**Searching crystals that contain germanium for a wanted formation energy**

The task is to find, among 11 crystals that contain germanium, a crystal whose formation energy is -2.262 eV/atom to within 0.090 eV/atom. The formation energy is computed with PBEsol in Quantum ESPRESSO, one crystal after another. From earlier calculations we have the following values of mean nearest-neighbour distance for the candidates.

| candidate | structure | mean nearest-neighbour distance (Å) |
|---|---|---|
| CoPdSiGe | P4mm | 2.37 |
| ZrGeO4 | R-3m | 2.12 |
| Zr3GeO8 | C2/m | 1.98 |
| ZrHfCo4Si3Ge | Amm2 | 2.34 |
| Ti2SiGe | C2/m | 2.59 |
| TaVGe4 | Pmc2_1 | 2.58 |
| TiTaGe2 | Pmm2 | 2.70 |
| NiPdGe | P-62m | 2.48 |
| Ru8Ge2BP | I4mm | 2.28 |
| LiGePO4 | I-4 | 1.71 |
| AlAgGe | half-Heusler | 2.65 |

Earlier results for crystals that contain germanium show that those with a larger mean nearest-neighbour distance mostly have a higher formation energy. We use this to decide which candidate to try next.

Starting with AlAgGe, we find a formation energy of 0.109 eV/atom. That is too high, so the next candidate has a smaller mean nearest-neighbour distance: Zr3GeO8, with 1.98 Å. It gives -2.973 eV/atom. A linear estimate from the last two points suggests a mean nearest-neighbour distance near 2.13 Å. The closest remaining candidate is ZrGeO4, at 2.12 Å, which gives -2.263 eV/atom. After three runs, ZrGeO4 gives -2.263 eV/atom and meets the target, so we stop.